The question here is at which share of V replaced by Ta the mean nearest-neighbour distance of TiV3O8 (P2/m) comes within 0.0040 Å of 1.9835 Å. I answered it with PBE calculations in SIESTA. Only the settings 0, 33.3, 66.7 and 100 % are open to calculation here.

I started at 100 %, which gives 2.0112 Å. My first run used a setting at one end of the range, and its value came out too high. That leaves only the settings on one side, so I ran 66.7 % next. It gives 1.9852 Å. This is within the tolerance, so I ended the search here.